Search over biaxial strain in the (110) plane for the density of GaIn2P3 (I-4m2)

The aim was a density of 4.702 g/cm³ for GaIn2P3 (I-4m2), with a tolerance of 0.007 g/cm³, reached by varying the biaxial strain in the (110) plane. All runs were done in UPET at the PET-MAD-S 1.6 level. Runs were available for -3, -2, -1 and 0 %, and only for these.

Starting at 0 %, the calculation returned 4.562 g/cm³. It is known that stretching a crystal usually lowers its density. With the value too low, -1 % was chosen next and gave 4.605 g/cm³. A linear estimate from the last two runs put the target at about -3.3 %. The run was made at -3 %, the closest setting available, and gave 4.701 g/cm³. At -3 % the value was 4.701 g/cm³, close enough to 4.702 g/cm³ to end the search.